At which share of Nb replaced by W does the volume per atom of Nb (bcc) come to 16.89 Å³, within 0.10 Å³? The question was answered with PBE calculations carried out in GPAW 26.7.0. Runs are available at 0, 25, 50, 75 and 100 % and at no other settings, which means the setting in question can only be one of these.

The search begins at 75 %, where the result is 16.48 Å³. As the result is too low and the direction of change is not yet known, the next run is placed at 50 %, which yields 16.92 Å³. The result is within the tolerance of the target, which concludes the search.